We wish to know the biaxial strain in the (0001) plane at which the volume per atom of Cd4TeSe2S (P3m1) comes to 29.59 Å³, give or take 0.03 Å³. Calculations with r2SCAN, carried out in VASP, will settle the question. We are restricted to the settings -1, -0.5, 0, +0.5 and +1 %, since runs are possible at these and at no others.

At −0.5 % the calculation gives 29.35 Å³. As the current value is too low and stretching a crystal usually gives it more volume, the search moves to +0.5 %. This gives 29.68 Å³. From a linear estimate, about +0.23 % should hit the target. The closest available setting is 0 %, and its result is 29.52 Å³. The search therefore ends without a setting that satisfies the tolerance. Settings 0 % and +0.5 % are neighbours and their results bracket 29.59 Å³, yet both miss it by too much. The best we can offer is 0 %, with 29.52 Å³, and a linear estimate puts the target at about +0.22 %.